## Finding the share of Co replaced by Ni that gives AlCo (CsCl type) the volume per atom we want

This example shows how to search for the share of Co replaced by Ni that brings the volume per atom of AlCo (CsCl type) to 11.599 Å³, within 0.020 Å³. Each run is a PET-OMat-S calculation in UPET. You cannot pick any setting you like, though. A run can be carried out at 0, 25, 50, 75 and 100 % only.

We begin at 25 %, which gives 11.723 Å³. That is too high, and a single run cannot tell us which way to go, so we make a second run at 75 %. It gives 11.944 Å³. We moved in the wrong direction. Going to the other side, at 0 %, gives 11.589 Å³. The result is close enough to the target value of 11.599 Å³, so no further runs are needed.

For reference, here are all of the runs from this example, in the order we made them.

| share replaced (%) | volume per atom (Å³) |
|---|---|
| 25 | 11.723 |
| 75 | 11.944 |
| 0 | 11.589 |